### Using the biaxial strain in the (0001) plane to bring the band gap of AlBN2 (P3m1) to a wanted value

Problem: at which biaxial strain in the (0001) plane does the band gap of AlBN2 (P3m1) reach 5.73 eV, within 0.03 eV? We answer this with G0W0@PBE calculations in VASP. All geometries come from an earlier relaxation with PBEsol. Calculations are available only at the following settings: -2, -1, 0, +1 and +2 %.

At 0 %, the first result is 5.60 eV.

One run cannot show whether to increase or decrease the setting, and the value is too low. At +1 % we obtain 5.73 eV.

That value lies close enough to the target of 5.73 eV, and the search stops after two runs.